# Which of the point defects in crystals that contain oxygen reaches the wanted change in volume per atom

Task: among 9 point defects in crystals that contain oxygen, find one whose change in volume per atom is 8.9 %, within 0.2 %. The change in volume per atom comes from LDA calculations in VASP, done one at a time.

The table below gives the distance to the site's neighbours of every candidate, taken from earlier calculations.

| candidate | crystal structure | defect | mean distance to neighbours (Å) |
|---|---|---|---|
| Mg2AlGa3O8 | Imm2 | Si-doped, cell of 28 atoms | 1.8241 |
| Si3SnO8 | Cmmm | B-doped, cell of 24 atoms | 1.9646 |
| HfSiO4 | I4_1/amd | Bi-doped, cell of 36 atoms | 2.2708 |
| TiO2 | I4/mmm | 12.5% Cl | 2.3351 |
| ZrO2 | P2_1/c | Ti-doped, cell of 24 atoms | 2.0657 |
| Mg2SiGeO6 | R3 | Cu-doped, cell of 40 atoms | 2.0893 |
| Ag2O | Pn-3m | H-doped, cell of 24 atoms | 1.8645 |
| HfNbSiGeO8 | I-4m2 | 4.17% N | 1.6700 |
| LiAlO2 | R-3m | Zn-doped, cell of 64 atoms | 2.1890 |

In point defects in crystals that contain oxygen, as earlier results show, the change in volume per atom mostly rises with the distance to the site's neighbours: a larger distance to the site's neighbours goes with a larger change in volume per atom. This guides the search.

The search starts with Si-doped Mg2AlGa3O8, which gives 0.1 %.

The value lies below the target, so the next candidate needs a larger distance to the site's neighbours. Bi-doped HfSiO4, with 2.2708 Å, gives 2.4 %.

Since the value is too low, TiO2 with 12.5% Cl is chosen next for its larger distance to the site's neighbours, 2.3351 Å. It gives 8.9 %.

That matches the target of 8.9 %, so this is the crystal sought. The search stops here.